At which isotropic strain does the shortest interatomic distance of Cu (fcc) reach 2.498 Å, within 0.005 Å? This is answered by calculations with PBEsol in the unnamed plane-wave code. The possible settings for a run are limited to -3, -2.5, -2, -1.5, -1, -0.5, 0, +0.5, +1, +2.5 and +3 %, so the answer has to be found among these values.

A first calculation at 0 % returns 2.520 Å. The value so far is too high. Since stretching the lattice lengthens the bonds, the next run moves to −2 %, which gives 2.470 Å. A linear estimate from the last two points puts the target near −0.88 %, so the run is made at −1 %, the closest setting available, and gives 2.495 Å. With this the target of 2.498 Å is met within the tolerance, and the search is complete.

All runs of this procedure are summarised in the following table, in chronological order.

```
strain (%)  shortest distance (Å)
0                           2.520
−2                          2.470
−1                          2.495
```